The question addressed here is which thickness of a film with (010) faces gives Ta3CN2 (Amm2) a mean nearest-neighbour distance of 2.079 Å, with a tolerance of 0.003 Å. The answer is obtained from PBE calculations in the unnamed code. Calculations are available only at the following settings: 4.6, 9.2, 13.8 and 18.4 Å.

An initial calculation at 4.6 Å yields 2.026 Å. With the first run placed at the limit of the range and its value below the target, the choice of direction is fixed. The workflow proceeds to 13.8 Å, for which the result is 2.069 Å. The change was in the correct direction but insufficient. Continuing to 18.4 Å gives 2.077 Å. This is sufficiently close to 2.079 Å, and the search concludes at this point.